Calculations with PET-MAD-S 1.6 in UPET 0.3.1 locate the strain along [100] under uniaxial stress at which the uniaxial stress of ZrNbRu2Si2 (Pm) comes to 2.469 GPa, accepting a deviation of 0.500 GPa. We compute this quantity only at -2, -1, +1 and +2 %.

The first run, at +2 %, gives 4.784 GPa.

Because more stretching needs more tensile stress and the present value is too high, we choose +1 % as the next setting. It gives 2.428 GPa.

The result meets the tolerance, and no further runs are needed.